From 12 crystals that contain indium, a crystal with a maximum zone-centre phonon frequency without LO shift of 921.10 cm⁻¹, within 30.00 cm⁻¹, is to be found. Candidates are calculated singly with PET-OMat-S in UPET. The table below lists the mean nearest-neighbour distance of every candidate, as obtained in earlier calculations.

| candidate | structure | mean nearest-neighbour distance (Å) |
|---|---|---|
| Ga6InN7 | R-3m | 2.1584 |
| GaIn3P4 | Cm | 2.4813 |
| Y5InN6 | C2/m | 2.4207 |
| In3BSbP3 | P3m1 | 2.4516 |
| MgInB2C2 | Pmm2 | 1.9206 |
| Sc3Al3In2N8 | Pm | 1.9902 |
| Sc2AlInN4 | Cm | 2.1704 |
| AlIn4P4N | R3m | 2.4227 |
| HfIn2GeO7 | Cm | 1.9039 |
| InCo2Ge | Heusler | 2.6272 |
| LaIn2N3 | P-3m1 | 2.4374 |
| InAuSeS | R3m | 2.7501 |

In choosing among the candidates, use is made of the observation that, for crystals that contain indium, a larger mean nearest-neighbour distance mostly goes with a lower maximum zone-centre phonon frequency without LO shift. The search starts with Sc3Al3In2N8, for which 714.42 cm⁻¹ is obtained. This is too low, so a crystal with a smaller mean nearest-neighbour distance is taken next: HfIn2GeO7, with 1.9039 Å. It gives 918.50 cm⁻¹. A value of 918.50 cm⁻¹ is obtained for HfIn2GeO7, meeting the target of 921.10 cm⁻¹. Two runs were needed in total.